To find the strain along [0001] under uniaxial stress that brings the minimum direct gap of BN (P6_3/mmc) to 5.287 eV (within 0.010 eV), a series of G0W0@PBE calculations was run in VASP. Relaxation of the crystal structures had been carried out with r2SCAN+rVV10 beforehand. Runs are available only at 0, +1, +2 and +3 %.

The first run, at 0 %, gives 5.134 eV. Too low at the extreme setting means every candidate left lies on one side of it. The next run uses +2 % and returns 5.281 eV. Since this is within tolerance, the search ends after two runs.